Exercise: at which strain along [001] under uniaxial stress does the minimum direct gap of Sc2O3 (C2/m) reach 3.665 eV, within 0.005 eV? We answer this with calculations using PBEsol in VASP 6.6.1. Calculations are available only at 0, +1.5, +3 and +4.5 %.

The first run is at 0 %. It gives 3.762 eV.

The first run used a setting at one end of the range, and its value is too high. Only settings on one side remain. The next run uses +3 %. It gives 3.685 eV.

The last step went the right way, but not far enough. So the next run is at +4.5 %, further on. It gives 3.664 eV.

The target of 3.665 eV is reached within the tolerance. The search ends after three runs.